The task is to find, among 10 crystals of four elements, one with a maximum zone-centre phonon frequency without LO shift of 707.9 cm⁻¹ ± 20.0 cm⁻¹. Candidates are calculated one after another with PET-OMat-S in UPET.

The table below summarises the bulk modulus for each candidate, taken from earlier calculations.

| candidate | structure | bulk modulus (GPa) |
|---|---|---|
| LaFeSO2 | P4/mmm | 121.0 |
| NiAgPdSn | Amm2 | 121.3 |
| Zr2Hf2NbN5 | Cm | 253.4 |
| SrHfRu2Ge2 | Pmn2_1 | 68.5 |
| Nb8Ni2SiSb | P422 | 172.1 |
| Mg2ZnTe2S | P3m1 | 39.0 |
| Hf3W3CN5 | P3m1 | 293.0 |
| Sr2Cu2SiGe | Pmm2 | 50.0 |
| MgCdHgSe3 | P3m1 | 43.6 |
| K3TaBi2O9 | P4/mmm | 101.4 |

In earlier results for crystals of four elements, those with a higher bulk modulus mostly also had a higher maximum zone-centre phonon frequency without LO shift. This trend is used to decide which candidate to try next.

We start with Nb8Ni2SiSb. Its maximum zone-centre phonon frequency without LO shift comes out as 417.2 cm⁻¹.

Since the value is too low, the next crystal should have a higher bulk modulus. The choice is Hf3W3CN5, at 293.0 GPa, and it yields 710.4 cm⁻¹.

With this the search is complete. This crystal meets the target of 707.9 cm⁻¹ within the tolerance.